A chosen bulk modulus sought among crystals of space group R3m

For 10 crystals of space group R3m, the aim was to find one with a bulk modulus of 173.57 GPa, within 9.00 GPa. The bulk modulus was obtained one candidate at a time, with PET-OMAD-S in UPET 0.3.1.

From earlier calculations, the following values of mean nearest-neighbour distance are available for the candidates:

```
candidate    mean nearest-neighbour distance (Å)
In3Au2Bi                                    2.85
ZrMoCN                                      2.20
Ga2PN                                       2.06
Zn3CdTeSe3                                  2.50
Si3Sn2C5                                    1.95
MgAl3InCdS8                                 2.44
Hg5Te3Se2                                   2.72
CdCu4S5                                     2.25
ZrTi4Nb3N8                                  2.14
MgCdTe2                                     2.80
```

For crystals of space group R3m, a larger mean nearest-neighbour distance has been found in earlier results to go mostly with a lower bulk modulus. The choice was guided by this.

A value of 108.43 GPa was obtained for Ga2PN, the first candidate. Too low a result was obtained, and the next candidate, Si3Sn2C5, was picked for its smaller mean nearest-neighbour distance of 1.95 Å. Its result is 172.94 GPa. This agrees with the target of 173.57 GPa within the tolerance, and the search was concluded with this crystal. In total, two runs were made.